The lattice parameter a of BeS (zinc blende) depends on the share of S replaced by Te, and PBEsol runs in VASP 6.6.1 are used to find where it reaches 4.8576 Å, within 0.0400 Å. The workflow accepts 0, 16.7, 66.7, 83.3 and 100 % as settings and no others.

A first calculation at 16.7 % gives 4.9720 Å.

The result lies above the target. To find the direction, a second run at 66.7 % is needed, and it gives 5.3521 Å.

A straight line through the last two runs reaches the target at about 2 %. The nearest available setting is 0 %, which gives 4.8411 Å.

The result matches the target 4.8576 Å within the tolerance, so no further runs are needed.